Searching among crystals of space group Imm2 for a given mean nearest-neighbour distance

Among 13 crystals of space group Imm2, the aim is to find one whose mean nearest-neighbour distance is 2.1780 Å, within 0.0300 Å. Each candidate is calculated in turn with PBEsol using VASP. For each candidate, the mean atomic mass is already known:

\begin{tabular}{lr}
\hline
candidate & mean atomic mass (u) \\
\hline
AlCuPt & 95.20 \\
Al3GaInAs5 & 64.01 \\
HfSi2SnC2 & 62.90 \\
AlIn2SbAs2 & 88.04 \\
Sc2AlGaInN5 & 37.15 \\
KYCrO3 & 38.00 \\
Ga3Fe3N4Cl4 & 41.04 \\
SiGeSn2S8 & 49.55 \\
Ag5IBrCl3 & 85.25 \\
MgZnCdO3 & 41.68 \\
Cd5Te4Se & 115.14 \\
Sc2Ga3Sb5 & 90.79 \\
Hg3Pb2Te4Se & 160.55 \\
\hline
\end{tabular}

For crystals of space group Imm2, earlier results suggest that the mean nearest-neighbour distance is mostly larger where the mean atomic mass is higher. The choice of candidates follows this trend.

Starting with Cd5Te4Se, the mean nearest-neighbour distance comes out at 2.7422 Å. Since the value is too high, the search turns to a lower mean atomic mass, choosing MgZnCdO3 (41.68 u). It gives 2.0152 Å. A linear estimate places the target at a mean atomic mass of about 58.13 u. The nearest candidate still available is HfSi2SnC2, with 62.90 u, and its result is 2.1104 Å. On a straight line through the two latest results, the target corresponds to a mean atomic mass near 77.97 u. Next is Ag5IBrCl3, the closest of those left at 85.25 u. It gives 2.7376 Å. Joining the last two results with a straight line points to a mean atomic mass of roughly 65.31 u. Of those left, Al3GaInAs5, at 64.01 u, is nearest. It gives 2.4784 Å. The search ended without a match. Judging by the results so far and the rule that guided the search, the wanted crystal should have a mean atomic mass between 62.90 u and 64.01 u, but none of the untried candidates falls in that range. The closest result was that of HfSi2SnC2, at 2.1104 Å.